Search for a specified bulk modulus among crystals that contain gallium

The objective is to find, among 14 crystals that contain gallium, a crystal whose bulk modulus is 51 GPa within 4 GPa. Each candidate is calculated separately with PET-OMat-S in UPET 0.3.1.

Values of the mean nearest-neighbour distance from earlier calculations are available for all candidates and are tabulated below.

```
candidate       structure  mean nearest-neighbour distance (Å)
GaCu6Sn             P-6m2                                2.608
Al3GaB2N6            P31m                                1.715
Al3Ga4InSb4As4         Pm                                2.572
GaIn3P4             P-43m                                2.477
Ga2Cu              P4/mmm                                2.555
Ga2MoB2              Imm2                                2.040
Al2Ga4As3P3            Pm                                2.408
Sc3Al3Ga2Pt         P-62m                                2.682
GaIn2Sb2P            Imm2                                2.600
Ga2InN3              Imm2                                1.999
Al2Ga2Sb3As            C2                                2.581
AlGa2AuP4              Pm                                2.378
Ga4SbAsP2            Amm2                                2.450
GaAlAs2             P-4m2                                2.484
```

Among crystals that contain gallium, a larger mean nearest-neighbour distance has in earlier results mostly gone with a lower bulk modulus. The choice of candidates is guided accordingly. For AlGa2AuP4, the first candidate, the calculated bulk modulus is 77 GPa. With the result too high, a candidate with a larger mean nearest-neighbour distance is selected, namely GaAlAs2 at 2.484 Å. It yields 63 GPa. A linear estimate from the last two results places the target near a mean nearest-neighbour distance of 2.575 Å. The closest remaining candidate is Al3Ga4InSb4As4, at 2.572 Å. Its result is 51 GPa. This is the crystal in question, and no further candidates are examined.